We sought the pressure at which the lattice parameter c of Sr2TiSnO6 (P4/mmm) reaches 3.968 Å within 0.004 Å, using rigid-ion Morse calculations in LAMMPS 22 Jul 2025. Calculations are available only at the following settings: 0, 2.5, 5 and 7.5 GPa.

We began at 0 GPa, which yields 4.018 Å. Because pressure usually shortens the lattice parameters, a value that is too high indicates on which side the target lies. The next run was therefore made at 2.5 GPa and yielded 3.997 Å. The straight line through the last two points meets the target at roughly 6.0 GPa. We therefore ran 5 GPa, the nearest available setting, and obtained 3.978 Å. The previous change moved the value toward the target without reaching it. Proceeding further, to 7.5 GPa, yields 3.960 Å. The search ends without a setting that meets the tolerance. The target of 3.968 Å falls between the results obtained at 5 GPa and 7.5 GPa, which are adjacent among the available settings. The nearest value, 3.960 Å, belongs to 7.5 GPa. A straight line between the two results would reach the target at about 6.4 GPa.